The search covers 8 crystals of two elements for a density of 17.31 g/cm³ ± 0.50 g/cm³. Each candidate is calculated separately with PBE in VASP.

Known mean atomic mass for all candidates is listed below.

| candidate | mean atomic mass (u) |
|---|---|
| YF3 (ReO3 type) | 36 |
| DyAl2 (cubic Laves) | 72 |
| WP2 (C2/m) | 82 |
| RuOs3 (Imm2) | 168 |
| Ag2O (Pn-3m) | 77 |
| GaP (wurtzite) | 50 |
| TiMo (Pmm2) | 72 |
| In2Cu (CdI2 type) | 98 |

For crystals of two elements, earlier results link a higher mean atomic mass to a higher density in most cases. This trend guides which candidate comes next.

1. The first candidate is YF3, with a density of 2.89 g/cm³.
2. The value is too low. RuOs3, whose mean atomic mass is higher at 168 u, gives 19.71 g/cm³.
3. To bring the value down, In2Cu (mean atomic mass 98 u, so lower) is tried: 7.59 g/cm³.

The search rule, applied to the data collected, narrows the required mean atomic mass to between 98 u and 168 u. None of the candidates still untested lies inside these limits. RuOs3 came closest, with 19.71 g/cm³. The search is therefore stopped without a crystal that meets the target of 17.31 g/cm³.